Finding the share of N replaced by S at which SiGeN2O (P2_1) reaches the wanted maximum gap near the Fermi level

The task was to find, by calculation with PBE+rVV10L in VASP, the share of N replaced by S at which SiGeN2O (P2_1) has a maximum gap near the Fermi level of 1.9 eV within 0.1 eV. The crystal structures were relaxed beforehand with a different method, PBEsol. I should say that runs are possible at 0, 8.33, 12.5 and 25 % and at nothing in between.

Starting at 0 %, the result was 3.8 eV. Next comes 8.33 %, with a result of 1.9 eV. The reason for this choice is that the first run, at an end of the available settings, gave a value that was too high, which leaves only one side open. This result is close enough to 1.9 eV, so no further runs are needed. The search took two runs in total.